We look among 14 crystals of space group Cm for a formation energy of -0.9128 eV/atom within 0.0200 eV/atom, calculating one candidate after another with r2SCAN+D3(BJ) in GPAW.

The table gives the known mean atomic mass for every candidate.

| candidate | mean atomic mass (u) |
|---|---|
| WSnS4 | 72 |
| InB7N8 | 19 |
| Mo3TeSe5 | 90 |
| Al4Se3S | 47 |
| BiSbTe2Se | 133 |
| NbWTe4 | 131 |
| Tl2Pt4Bi3I3 | 183 |
| In5BiS9 | 71 |
| NbW3Se4S4 | 91 |
| HfSn2Se5S | 94 |
| W2TeSe2S | 114 |
| Al8Se5S3 | 44 |
| ReMoSe4 | 100 |
| W3Se2S4 | 93 |

For crystals of space group Cm, earlier results link a higher mean atomic mass mostly to a higher formation energy. The next candidate is picked accordingly.

1. The first run, for WSnS4, gives -0.4480 eV/atom.
2. Too high, hence InB7N8, with mean atomic mass 19 u, which is lower. It gives -0.9397 eV/atom.
3. The result is too low. Al8Se5S3, with the higher mean atomic mass of 44 u, follows and gives -0.9021 eV/atom.

The result meets -0.9128 eV/atom within the tolerance, and this crystal is the one looked for.